Finding a crystal with a given electron affinity among films that contain mercury

The task is to find, among 15 films that contain mercury, a crystal whose electron affinity is 3.2 eV within 0.1 eV. We use PBEsol in VASP and calculate one candidate after the other.

We start from the mean nearest-neighbour distance of each candidate, which earlier calculations provide. The values are collected below.

| candidate | crystal structure | film | mean nearest-neighbour distance (Å) |
|---|---|---|---|
| Mg3HgTe3S(11-20) | P3m1 | 11.1 Å | 2.63 |
| MgCdHgTe3(010) | Imm2 | 6.9 Å | 2.77 |
| K4HgP2(11-20) | R-3m | 5.6 Å | 2.83 |
| MgBeHgS3(11-20) | P3m1 | 5.8 Å | 2.23 |
| MgHgTeSe(11-20) | P3m1 | 8.9 Å | 2.61 |
| CdHg2Te3(11-20) | P3m1 | 4.6 Å | 2.74 |
| BaSrHgAs2(11-20) | P3m1 | 4.6 Å | 2.79 |
| Cd4HgSe4S(11-20) | R3m | 6.4 Å | 2.56 |
| MgHgTe2(11-20) | R3m | 4.6 Å | 2.73 |
| Na4HgP2(11-20) | R-3m | 12.4 Å | 2.64 |
| Zn4HgTe5(11-20) | R3m | 6.5 Å | 2.61 |
| MgHg2S3(11-20) | P3m1 | 6.2 Å | 2.44 |
| CdHgS2(100) | Pca2_1 | 3.6 Å | 2.45 |
| Hg4TeSeS2(010) | Cm | 4.3 Å | 2.52 |
| HgSnN2(11-20) | R3m | 5.4 Å | 2.03 |

We pick candidates with one trend in mind. In earlier results for films that contain mercury, a larger mean nearest-neighbour distance mostly came with a smaller electron affinity.

The first candidate is CdHg2Te3(11-20), and its electron affinity comes out as 3.6 eV. Since we are above the target, we move to a larger mean nearest-neighbour distance and try K4HgP2(11-20), with a mean nearest-neighbour distance of 2.83 Å. This gives 1.5 eV. Drawing a straight line through the last two points, we expect the target at a mean nearest-neighbour distance of about 2.76 Å. We pick MgCdHgTe3(010), whose mean nearest-neighbour distance of 2.77 Å is nearest, and get 3.9 eV. A linear estimate gives a mean nearest-neighbour distance of about 2.79 Å for the target. The nearest remaining candidate is BaSrHgAs2(11-20) (2.79 Å), which gives 3.2 eV. That meets the target of 3.2 eV within the tolerance, so this is the crystal we wanted.